Among 8 crystals of space group R-3m, I searched for one with a mean nearest-neighbour distance within 0.050 Å of 2.820 Å, calculating the candidates one at a time with PBEsol in CP2K 2026.2.

The table below gives the known mean atomic mass of every candidate.

```
candidate  mean atomic mass (u)
Mo2As2O                      72
K2ZnC2O6                     24
BaCaF4                       42
Cs4Au7Sn2                   165
PtSnO2                       86
Sn2SeS                       87
TaCu                        122
SnSiO4                       35
```

Among crystals of space group R-3m, earlier results show that those with a higher mean atomic mass mostly have a larger mean nearest-neighbour distance. I used this to guide the choice.

A first run for Mo2As2O gives 2.121 Å.

That is too low, so I turned next to a crystal with a higher mean atomic mass: TaCu, whose mean atomic mass is 122 u. It gives 2.767 Å.

Too low, so I looked for a higher mean atomic mass and took Cs4Au7Sn2 (165 u). The result is 2.980 Å.

Outcome of the search: no crystal found. Judging from the results and the rule I followed, the mean atomic mass of the wanted crystal should lie between 122 u and 165 u, yet no remaining candidate has a value there. Closest result: TaCu, 2.767 Å.